Target: a volume per atom of 15.067 Å³ ± 0.030 Å³ for Ti6Si2B (P-62m), by adjusting the biaxial strain in the (0001) plane. Calculations: PBE, VASP. Runs are restricted to 0, +1, +2 and +3 %, and no other settings can be requested.

The first run, at +3 %, gives 15.222 Å³. So far the result is too high. It is known that stretching a crystal usually gives it more volume, so +1 % is the next setting to try. It gives 14.871 Å³. From a linear estimate the target lies at about +2.1 %. Running at the nearest setting, +2 %, yields 15.051 Å³. The result lies within the tolerance, and the search ends after three runs.